A search for a set density of states near the Fermi level across crystals that contain mercury

We calculate the density of states near the Fermi level of 16 crystals that contain mercury one by one with LDA in GPAW until one lands within 0.030 states/eV per atom of 0.500 states/eV per atom.

The following table gives the mean nearest-neighbour distance of the candidates, taken from earlier calculations.

```
candidate           mean nearest-neighbour distance (Å)
Hg2Pt (P4/mmm)                                   2.7542
HgTe (P6_3/mmc)                                  2.7755
Hg2Pd (P4/mmm)                                   2.7367
NiCu2Hg (P4/mmm)                                 2.5991
Hg2PCl (P3m1)                                    2.5118
HgPt3 (Cu3Au type)                               2.8100
HgPd2Sb (Heusler)                                2.8196
LuHg (CsCl type)                                 3.0737
CdHgS2 (R-3m)                                    2.6768
YHg (CsCl type)                                  3.1416
Zr3Hg (Pm-3n)                                    2.8122
AuHgPd2 (Heusler)                                2.7504
ZnHgS2 (R-3m)                                    2.5489
Hf2Hg (I4/mmm)                                   2.9964
NaHg2 (P6/mmm)                                   2.9414
HgSe (rock salt)                                 2.8088
```

The choice draws on earlier results for crystals that contain mercury: where the mean nearest-neighbour distance is larger, the density of states near the Fermi level is mostly higher as well.

The first calculation, for ZnHgS2, returns a density of states near the Fermi level of 0.303 states/eV per atom.

The result falls short of the target. We move to a larger mean nearest-neighbour distance and take CdHgS2 (2.6768 Å), which yields 0.295 states/eV per atom.

Against expectation, CdHgS2 shifts the result away from the target. We conclude that mean nearest-neighbour distance alone does not control it and continue. To raise the value, we pick a crystal with a larger mean nearest-neighbour distance, HgSe at 2.8088 Å. It gives 0.482 states/eV per atom.

This crystal fits the target of 0.500 states/eV per atom, and the search stops here.